This section determines the pressure at which SiS2 (Ibam) has a band gap of 3.26 eV, within 0.02 eV, using r2SCAN in the unnamed plane-wave code. At present, runs can be set up at 0, 0.3, 0.7, 1.5, 1.8, 4.2, 5, 7.5, 9, 10, 18, 30, 45 and 60 GPa only.

The search begins at 1.8 GPa, which gives 3.01 eV. With the value below the target and only one run so far, a second run at 0.3 GPa is needed. It yields 3.25 eV. Since the result falls within the tolerance of the target, the search ends.